**Adjusting biaxial strain in the (100) plane to reach a target minimum direct gap in Li2TaNbO6 (Amm2)**

Target for this series: a minimum direct gap of 3.54 eV for Li2TaNbO6 (Amm2), within 0.01 eV, by adjusting the biaxial strain in the (100) plane. Calculations are done with PBE in Quantum ESPRESSO. Only the settings 0, +1.5, +3 and +4.5 % were available for the calculations.

The first run, at +3 %, gave 3.51 eV.

The value falls short of the target, and one run alone does not indicate the direction. A second run at +4.5 % gave 3.54 eV. The result agrees with the target of 3.54 eV within the tolerance, so no further runs are needed. The search took two runs.